Finding the strain along [100] under uniaxial stress at which Mg2SiO4 (Pnma) reaches the wanted transverse strain

The task is to find the strain along [100] under uniaxial stress giving Mg2SiO4 (Pnma) a transverse strain of -0.333 %, to within 0.030 %. Runs are done with SevenNet-0 in SevenNet 0.13.0. Calculations can be run at -1.6, -0.8, +0.8 and +1.6 % and at no other settings.

Run 1 at -1.6 % gives 0.351 %. So far the result is too high, and a crystal that is stretched in one direction usually shrinks across it. The search therefore moves to -0.8 %, giving 0.174 %. By a straight line through the last two points, the target lies near +1.49 %. At +1.6 %, the closest available, the result is -0.335 %. The target, -0.333 %, is met within tolerance. Search complete.